## Search for a target minimum direct gap among crystals with the rock-salt structure

Using r2SCAN+rVV10 in VASP, the minimum direct gap of 12 crystals with the rock-salt structure is calculated one candidate at a time until one lies within 0.2 eV of 0.9 eV. The structures used here had been relaxed with PBEsol in a previous step. For all candidates, the mean atomic mass is known in advance:

```
candidate  mean atomic mass (u)
BN                        12.41
KF                        29.05
SrO                       51.81
PbSe                     143.09
PbS                      119.63
ScN                       29.48
PbTe                     167.40
GaN                       41.87
MgO                       20.15
RbH                       43.24
AgCl                      71.66
CsCl                      84.18
```

For crystals with the rock-salt structure, earlier results indicate that the minimum direct gap is mostly smaller where the mean atomic mass is higher. The choice of candidates follows this.

The first candidate is RbH, with a minimum direct gap of 3.2 eV.

This lies above the target. With its higher mean atomic mass of 84.18 u, CsCl is calculated next and gives 5.5 eV.

Against the rule of thumb, the value for CsCl departs from the target. The mean atomic mass is therefore only a partial guide, and the search continues. Being above the target, this calls for a higher mean atomic mass. PbTe, at 167.40 u, gives 1.0 eV.

This result lies within the tolerance, so this crystal is the one looked for.